Which of 10 crystals of space group I-4 has a Grüneisen parameter of 0.61, within 0.02? Candidates are calculated one by one with PBEsol in VASP.

Earlier calculations supply shear modulus for all candidates, listed below.

```
candidate   shear modulus (GPa)
In2HgSe4                  15.18
ZnGa2Te4                  21.56
Ga2CdSe4                  20.31
Ca2WMoO8                  33.64
Ga2HgS4                   22.89
Ba2WMoO8                  25.15
Sr2WMoO8                  32.97
AlInCdSe4                 18.33
WMoPb2O8                  26.06
AlGaAg2Te4                17.83
```

Among crystals of space group I-4, earlier results link a higher shear modulus to a larger Grüneisen parameter in most cases. The search uses this to pick the next candidate.

Ga2HgS4 is run first and gives 0.64.

The result is above target, so ZnGa2Te4, with a lower shear modulus of 21.56 GPa, is next. It gives 0.68.

Against expectation, ZnGa2Te4 lands further from the target. So shear modulus is not the only factor. Result too high. Next candidate Ga2CdSe4, shear modulus 20.31 GPa, lower than before. Result 0.62.

This crystal is the one the search was looking for.